## Searching crystals that contain titanium for a target Young's modulus

For 12 crystals that contain titanium, PET-OMat-S calculations in UPET determine the Young's modulus one crystal at a time until one matches 275 GPa within 9 GPa.

Earlier calculations supply these values of the formation energy for the candidates:

```
candidate           formation energy (eV/atom)
TiNbAsC (R3m)                            -0.69
TiW4 (C2/m)                              -0.07
TiAl4Ni (Amm2)                           -0.38
TiCrC2 (R-3m)                            -0.37
Ti2Al3PtRu4 (R3m)                        -0.85
TiSiC2 (P-4m2)                           -0.04
TiTa2Al9 (Fmmm)                          -0.35
Hf2TiMoN4 (I4/mmm)                       -1.40
ZrTiSi2Ge2 (P2)                          -0.48
TiTaNbC3 (I4mm)                          -0.72
ZrHf2Ti5N4 (Amm2)                        -1.32
Ti2InW (P4/mmm)                          -0.18
```

This trend holds for crystals that contain titanium in earlier results: as the formation energy gets higher, the Young's modulus mostly gets lower. It guides which candidate comes next. For Ti2InW, the first candidate, the calculation yields 176 GPa. To raise the value, the next candidate is TiNbAsC, with a lower formation energy of -0.69 eV/atom. It gives 200 GPa. Since the value is too low, we move to a lower formation energy and calculate ZrHf2Ti5N4 (-1.32 eV/atom), which yields 280 GPa. This crystal meets the target, and the search ends.